The task is to find the biaxial strain in the (0001) plane that brings the strain normal to the plane of Si5GeN8 (R-3m) to 0.18 %, within 0.04 %, with PET-OMat-S+D3(BJ) calculations in UPET. Runs could be performed at -1.5, -0.75, +0.75 and +1.5 % and at no other settings.

The initial run at +1.5 % yields -0.33 %.

The result is too low, and because a crystal that is stretched in a plane usually gets thinner across it, the search moves to -0.75 %, where the value is 0.18 %. This lies within the tolerance, and the search ends after two runs.